This search looks for the pressure that gives SnTe (CsCl type) a density of states near the Fermi level of 0.61 states/eV per atom. The tolerance is 0.01 states/eV per atom. Each run uses WC in Quantum ESPRESSO. The search is limited to 0, 2, 4 and 8 GPa. Runs cannot be made at any other setting.

The opening run uses 4 GPa. It yields 0.65 states/eV per atom. The value is above the target. One run does not show which way to go. So a second run is made at 2 GPa, giving 0.68 states/eV per atom. A straight line through the last two runs reaches the target at about 6.7 GPa. The nearest available setting is 8 GPa. It gives 0.61 states/eV per atom. This lies within the tolerance. The search took three runs.